## Finding the pressure that gives C11F7 (C2/m) a target minimum direct gap

We want to find the pressure that brings the minimum direct gap of C11F7 (C2/m) to 2.308 eV, give or take 0.007 eV, using r2SCAN+D3(BJ) in the unnamed plane-wave code. Runs can be done at 0, 2, 4 and 8 GPa, but not at any setting in between or beyond.

The search begins at 8 GPa, with a result of 2.260 eV.

The value from the first run, taken at one end of the settings, is too low. Settings on one side are all that is left to try. Next comes 2 GPa, giving 2.339 eV.

From a straight line through the two latest results, the target should be reached at about 4.4 GPa. Running at 4 GPa, the nearest option, gives 2.306 eV.

That meets the target of 2.308 eV. The search is complete after three runs.

Here is the full list of runs, kept in the order in which we made them.

```
pressure (GPa)	minimum direct gap (eV)
8	2.260
2	2.339
4	2.306
```